### Screening crystals that contain arsenic by their minimum direct gap

Our task is to find a crystal. It should have a minimum direct gap of 1.5 eV, within 0.1 eV. The candidates are 8 crystals that contain arsenic, and we calculate them one by one with PBE in GPAW. All structures had been relaxed in advance. That relaxation used LDA, a different method.

Before starting, look at the mean atomic mass. The table gives it for all candidates.

| candidate | structure | mean atomic mass (u) |
|---|---|---|
| AlGaSbAs | R3m | 73.3 |
| YZn3As2P | P-6m2 | 66.6 |
| AlInAsP | Pm | 61.9 |
| In2AsP | P3m1 | 83.9 |
| Al4Sb2AsP | Ama2 | 57.2 |
| GaBSbAs | R3m | 69.3 |
| B3SbAsP | P3m1 | 43.3 |
| Al4AsP3 | Amm2 | 34.5 |

Earlier results for crystals that contain arsenic show a trend. Those with a higher mean atomic mass mostly have a smaller minimum direct gap. We use this to guide our choice. We start with In2AsP. The calculation gives 0.2 eV. The value lies below the target. The next candidate should have a lower mean atomic mass. Al4AsP3 has 34.5 u, and it gives 1.4 eV. That is a match. The crystal meets the target of 1.5 eV, and the search ends after two runs.